The goal is the biaxial strain in the (0001) plane at which SiO2 (P3_221) has a density of 2.730 g/cm³, to within 0.010 g/cm³. Each run uses PBEsol in VASP. Calculations can be done for -4.5, -3, -1.5 and 0 % and for no other setting.

We start at 0 % and get 2.579 g/cm³. The value so far is too low. Since stretching a crystal usually lowers its density, the next setting is -1.5 %. It gives 2.650 g/cm³. A straight line through the last two runs reaches the target near -3.2 %. The nearest available setting is -3 %, which gives 2.723 g/cm³. Close enough to the target of 2.730 g/cm³. The search ends after three runs.